**NaPH6 (R-3m): finding the share of P replaced by As that gives a chosen lattice parameter c**

At what share of P replaced by As does the lattice parameter c of NaPH6 (R-3m) reach 5.975 Å, within 0.009 Å? Calculations with PBE in GPAW answer this question. Runs are possible at 0, 33.3, 66.7 and 100 % and at no other setting.

At 33.3 %, the calculation yields 6.042 Å. The result lies above the target. A single run cannot reveal the trend, so the next run is at 100 %. The value there is 6.161 Å. The direction was wrong, so the search reverses. The run at 0 % gives 5.974 Å. The tolerance is satisfied. The search therefore ends.